# Which of the crystals of space group P-6 has the maximum zone-centre phonon frequency without LO shift we want

You wanted to know which of the 9 crystals of space group P-6 has a maximum zone-centre phonon frequency without LO shift of 795.74 cm⁻¹, within 20.00 cm⁻¹. Since the maximum zone-centre phonon frequency without LO shift has to be calculated for one candidate at a time, I ran them one after another with PET-MAD-S 1.6 in UPET.

From earlier calculations, the bulk modulus of each candidate is already known, as the table below shows.

| candidate | bulk modulus (GPa) |
|---|---|
| TaMoC2 | 284.8 |
| Ta2NbN3 | 271.0 |
| Ca3Ag3AsP2 | 66.9 |
| SrTiZn6Ge3 | 78.4 |
| Hf3Ru3As2P | 183.1 |
| Pd6SiGe2 | 156.3 |
| TaVC2 | 241.5 |
| Ca3Ag3SbP2 | 61.9 |
| Ca3Ag3BiP2 | 58.9 |

The choice was guided by earlier results for crystals of space group P-6, where those with a higher bulk modulus mostly also have a higher maximum zone-centre phonon frequency without LO shift. The search began with Pd6SiGe2, at 311.01 cm⁻¹. This was too low, which called for a higher bulk modulus. I chose TaMoC2 at 284.8 GPa, and the result was 803.77 cm⁻¹. This time the result was 803.77 cm⁻¹ for TaMoC2, close enough to 795.74 cm⁻¹, and two runs had been enough.